Finding the share of N replaced by C that gives TiN (rock salt) a target density

Calculations with PBEsol in the unnamed code are used to find out at which share of N replaced by C the density of TiN (rock salt) equals 5.153 g/cm³, to within 0.030 g/cm³. Runs are available only at the following settings: 0, 25, 50, 75 and 100 %.

The first run, at 25 %, gives 5.409 g/cm³. The result lies above the target. With only one run, the direction is not yet known, so the next run is placed at 0 %. It gives 5.531 g/cm³.

From the last two runs, a linear estimate puts the target at about 77 %. The run is made at 75 %, the nearest available setting, and gives 5.154 g/cm³. This value matches 5.153 g/cm³ within the tolerance, which ends the search.